At which pressure does the minimum direct gap of CaCdCo4O8 (F-43m) reach 1.92 eV, within 0.01 eV? Calculations with SCAN in VASP answer this. All structures used here had first been relaxed with PBE. For this question the available settings are 0, 5, 10 and 20 GPa. No other values can be computed.

The search starts at 5 GPa, with a result of 1.95 eV. This lies above the target. To see which way the value moves, a second run is made at 0 GPa, which gives 1.92 eV. The target, 1.92 eV, is reached within the tolerance, so the search ends.